Which of 11 crystals of space group Pmmn that contain carbon has a density of 7.110 g/cm³, within a tolerance of 0.200 g/cm³? To answer this, the density of individual candidates is calculated in turn with PET-OMAD-S in UPET.

The mean atomic mass of each candidate is already known and is listed in the following table.

\begin{tabular}{lr}
\hline
candidate & mean atomic mass (u) \\
\hline
Hf2SiC & 99.27 \\
RuC2 & 41.70 \\
Hf2CN & 95.75 \\
OsC2 & 71.42 \\
Ti2CN & 30.44 \\
ZrTiC2 & 40.78 \\
HfTiC2 & 62.59 \\
Ti2SiC & 33.96 \\
Nb2SiC & 56.48 \\
Nb3CN2 & 53.12 \\
Nb2CN & 52.96 \\
\hline
\end{tabular}

The choice of candidates draws on earlier results for crystals of space group Pmmn that contain carbon, which indicate that a higher mean atomic mass mostly goes together with a higher density. The search begins with Hf2SiC, for which the calculation gives 10.747 g/cm³. This value is too high, so a crystal with a lower mean atomic mass is considered next: OsC2, whose mean atomic mass is 71.42 u. It gives 10.581 g/cm³. Since the result exceeds the target, the next candidate is chosen with a lower mean atomic mass. This is RuC2, with a mean atomic mass of 41.70 u, and its calculation yields 7.200 g/cm³. As this value is within the tolerance of the target, the search is concluded, and this crystal is the one sought.